# Search over strain along [100] under uniaxial stress for a chosen volume per atom of LaInPtSi2 (Pmm2)

At what strain along [100] under uniaxial stress does the volume per atom of LaInPtSi2 (Pmm2) come to 20.661 Å³ within 0.008 Å³? I determined this with PBE calculations in VASP. The available runs cover -1, 0, +1 and +2 % and nothing in between.

At 0 % the result is 20.607 Å³. At this point the value was too low, and it is known that stretching a crystal usually gives it more volume. Following that, I tried +1 %, which gave 20.659 Å³. That is close enough, so no further runs were needed.